To find a crystal among 9 crystals that contain strontium whose minimum direct gap is 1.06 eV, within 0.10 eV, we run PBEsol calculations in GPAW for one candidate at a time.

For each candidate the formation energy is already known from earlier calculations. These values are collected below.

```json
[
  {"candidate": "SrCaO2", "structure": "R-3m", "formation energy (eV/atom)": -2.88},
  {"candidate": "SrO", "structure": "P6_3/mmc", "formation energy (eV/atom)": -2.72},
  {"candidate": "Sr2GeTe3", "structure": "P-3m1", "formation energy (eV/atom)": -1.13},
  {"candidate": "SrHfO3", "structure": "P4mm", "formation energy (eV/atom)": -3.37},
  {"candidate": "Ba2SrZr3O9", "structure": "Cmm2", "formation energy (eV/atom)": -3.37},
  {"candidate": "SrCaTiSnO6", "structure": "P4mm", "formation energy (eV/atom)": -2.71},
  {"candidate": "SrCaO2", "structure": "Pnma", "formation energy (eV/atom)": -2.80},
  {"candidate": "Sr2HfSnO6", "structure": "Fm-3m", "formation energy (eV/atom)": -2.85},
  {"candidate": "Sr2ZrPbO6", "structure": "Amm2", "formation energy (eV/atom)": -2.52}
]
```

Earlier results for crystals that contain strontium show that those with a higher formation energy mostly have a smaller minimum direct gap. This guides the choice of the next candidate.

The first candidate is SrCaO2 (Pnma), and its minimum direct gap comes out as 3.12 eV.

Being above the target, this points to a higher formation energy, so we try Sr2GeTe3 at -1.13 eV/atom. It yields 0.93 eV.

Since the result is too low, we move to SrCaTiSnO6, whose formation energy of -2.71 eV/atom is lower. Its result is 2.40 eV.

This is too high, so we turn to a crystal with a higher formation energy: Sr2ZrPbO6, with -2.52 eV/atom. It gives 1.37 eV.

A search of this kind can end without a result, and this one did. The rule that steered the search, together with the values already obtained, places the wanted formation energy between -2.52 eV/atom and -1.13 eV/atom. None of the remaining candidates lies in that interval, and the closest result, 0.93 eV, belonged to Sr2GeTe3.